Among 11 crystals of three elements, I searched for one with a maximum zone-centre phonon frequency without LO shift of 337 cm⁻¹, within 20 cm⁻¹. The calculations used SevenNet-l3i5 in SevenNet, one candidate per run. The volume per atom of every candidate is already known from earlier calculations. I have listed them below.

```
candidate          volume per atom (Å³)
FeNiPt2 (P2/m)                    13.82
Zn3Te2S (I-4m2)                   26.30
WAsO5 (Pnma)                      16.05
Li2MnN2 (P-3m1)                    8.53
Ga2AsP (R3m)                      22.13
AlAuTe2 (I-42d)                   31.40
FeCo3Si4 (R3)                     10.91
InNiSb2 (P-4m2)                   28.21
LiBiO2 (R-3m)                     13.76
NbRuN2 (P4/mmm)                   10.74
NiSiGe (P6_3/mmc)                 13.94
```

The choice was guided by earlier results for crystals of three elements. In those, a larger volume per atom mostly came with a lower maximum zone-centre phonon frequency without LO shift.

The search began with InNiSb2. That gives 223 cm⁻¹. That is too low. So the next candidate has a smaller volume per atom: Zn3Te2S, at 26.30 Å³. It gives 250 cm⁻¹. The last two results, on a straight line, reach the target at a volume per atom near 20.15 Å³. Among the candidates left, Ga2AsP is nearest with 22.13 Å³. It comes out at 326 cm⁻¹. So this is the crystal that meets 337 cm⁻¹.